We want the biaxial strain in the (001) plane at which Li2W2O7 (P-1) has a mean nearest-neighbour distance of 1.8317 Å, give or take 0.0006 Å. I used PBEsol in Quantum ESPRESSO 7.5 to find it. At the moment the only settings I can compute are -2, -1, 0, +1 and +2 %.

The first run, at +2 %, gives 1.8415 Å.

Right now the value is too high. Since stretching a crystal usually moves its atoms apart, I moved to +1 %. The value there is 1.8377 Å.

A linear estimate through the last two runs points to about −0.6 %. −1 % is the nearest setting available, and it gives 1.8317 Å.

That result meets the target within the tolerance. No further runs are needed.

Below are all the runs I just described, in the order they were made.

| strain (%) | mean nearest-neighbour distance (Å) |
|---|---|
| 2 | 1.8415 |
| 1 | 1.8377 |
| −1 | 1.8317 |